**Control of band gap in SiC (P6_3mc) by uniaxial strain along z**

This section searches for the uniaxial strain along z that gives SiC (P6_3mc) a band gap of 2.07 eV, with a tolerance of 0.01 eV. All runs use LDA, as implemented in the unnamed code. The available settings are limited to 0, +0.75, +1.5, +2.25 and +3 %.

The first run, at +0.75 %, gives 2.13 eV. The value is above the target. Since a single run gives no direction, a second run follows at +2.25 %, with 2.03 eV. The last two runs, joined by a straight line, point to about +1.65 %. At +1.5 %, the nearest available setting, the result is 2.08 eV. With this result inside the tolerance, the search is complete after three runs.